**Finding the share of Sb replaced by As that gives AlGa4Sb5 (Imm2) the wanted formation energy**

Task: find the share of Sb replaced by As at which the formation energy of AlGa4Sb5 (Imm2) reaches -0.16 eV/atom, within 0.01 eV/atom. Each trial is a MACE-MPA-0 calculation in MACE 0.3.16. The settings that can be run are 0, 40, 60, 80 and 100 %, and nothing in between.

A first calculation at 80 % yields -0.33 eV/atom. This is too low, and a single run does not show which way to go, so a second run is made at 40 %. It gives -0.23 eV/atom. Taking a straight line through the last two points, the target falls at about 12 %. Running at the nearest setting, 0 %, gives -0.16 eV/atom. Since this is within the tolerance, no further runs are needed. In total the search took three runs.